Using SevenNet with SevenNet-l3i5, we determine the pressure at which the volume per atom of SnSiO4 (C2) comes to 17.299 Å³, allowing a tolerance of 0.200 Å³. Runs are limited to 0, 1.5, 3 and 4.5 GPa, and no intermediate settings are available.

The first run, at 0 GPa, gives 19.250 Å³. So far the value is too high. It is known that pressure lowers the volume per atom. The search therefore moves to 3 GPa, which gives 16.163 Å³. Drawing a straight line through the two most recent points gives about 1.9 GPa for the target. The closest setting we can use is 1.5 GPa, and it yields 17.374 Å³. With this, the target of 17.299 Å³ is met within the tolerance, and the search stops here.